Setting the ionisation energy of PtSnSe2S2 (single layer) by biaxial strain in its plane

Sought here is the biaxial strain in its plane at which PtSnSe2S2 (single layer) attains an ionisation energy of 5.635 eV, within 0.009 eV, as calculated with PBE in GPAW. At present, runs can be set up at 0, +0.8, +1.6 and +2.4 % only.

The search begins at 0 %, which gives 5.512 eV. A value that is too low, from a first run at an extreme setting, leaves settings on one side only. Next in line was +1.6 %, which gave 5.639 eV. The target of 5.635 eV is met within the tolerance, and no further runs are needed. About +1.550 % would give exactly 5.635 eV, interpolating between the runs.